A worked example: setting the volume per atom of Cu3SbS4 (I-42m) through the pressure

In this example we ask at which pressure the volume per atom of Cu3SbS4 (I-42m) reaches 18.481 Å³, within 0.100 Å³. We answer the question with calculations using PET-MAD-S 1.6 in UPET. The calculations can be carried out only at the following settings: 0, 4, 8 and 12 GPa.

We begin at 0 GPa and obtain 19.367 Å³. The value so far is too high. We know that pressure lowers the volume per atom, so the next setting to try is 8 GPa. It gives 17.807 Å³. The last two runs define a straight line, which crosses the target at approximately 4.5 GPa. At the nearest available setting, 4 GPa, we obtain 18.495 Å³. With this result the target is met within the tolerance. In total the search required three runs.